At which strain along [1-100] under uniaxial stress does the volume per atom of Mg8SeS7 (P3m1) reach 23.575 Å³, within 0.008 Å³? Calculations with PBE in VASP are used to find out. Results can be obtained at -1, -0.5, 0, +0.5 and +1 %, but not at intermediate settings.

A first calculation at -1 % yields 23.435 Å³.

The current result is too low, and stretching a crystal usually gives it more volume. This points to 0 % as the next setting. The run there gives 23.513 Å³.

By a linear estimate from the two most recent runs, the target lies at about +0.79 %. At +1 %, the nearest available setting, the result is 23.589 Å³.

The target is bracketed by the runs at 0 % and +1 %. The run at +0.5 %, which lies between them, gives 23.551 Å³.

The search ends without a match. Settings +0.5 % and +1 % are neighbours, and their results bracket the target of 23.575 Å³. Neither is within the tolerance. The nearest result is 23.589 Å³, from +1 %. Linear interpolation places the target at about +0.82 %.